I looked for the biaxial strain in the (11-20) plane at which Mg2ZnO3 (P-3m1) has an in-plane stress of -1.6 GPa, within 0.4 GPa. The runs used rigid-ion Morse in LAMMPS 22 Jul 2025. The calculations can only be done at -1, -0.5, +0.5 and +1 %, so those are the values to pick from.

At -1 %, the result was -3.7 GPa. We are too low at this point. It is known that more stretching needs more tensile stress. That points to +0.5 %, which gives 1.7 GPa.

A linear estimate from the last two runs puts the target near -0.42 %. I used -0.5 %, the closest setting available. The result was -1.8 GPa. This lies within the tolerance of the target. The search took three runs.

This table sums up the runs above, in order.

| strain (%) | in-plane stress (GPa) |
|---|---|
| -1 | -3.7 |
| 0.5 | 1.7 |
| -0.5 | -1.8 |